Sought: one of 12 crystals of space group I-4m2 that contain phosphorus with an elastic constant C11 of 98.4 GPa, within 2.0 GPa. Candidates are calculated one at a time with PBEsol in Quantum ESPRESSO. For each candidate, the mean nearest-neighbour distance from earlier calculations is:

```
candidate  mean nearest-neighbour distance (Å)
In3SbP2                                   2.61
Al2BAs2P                                  2.25
AlIn2SbP2                                 2.52
Al2InAs2P                                 2.46
GaIn2P3                                   2.46
Al2GaAs2P                                 2.42
Al2InAsP2                                 2.42
Al3PN2                                    2.00
In2BAsP2                                  2.33
In3AsP2                                   2.56
AlGa2Sb2P                                 2.53
AlGa2AsP2                                 2.38
```

Within crystals of space group I-4m2 that contain phosphorus, earlier results show mean nearest-neighbour distance and elastic constant C11 mostly moving in opposite directions, a larger mean nearest-neighbour distance with a lower elastic constant C11. This guides the search.

The search starts with In3AsP2, which gives 112.7 GPa.

The value lies above the target, so In3SbP2 is chosen for its larger mean nearest-neighbour distance, 2.61 Å. It yields 97.5 GPa.

The result is within the tolerance. This crystal is the one sought, found after two runs.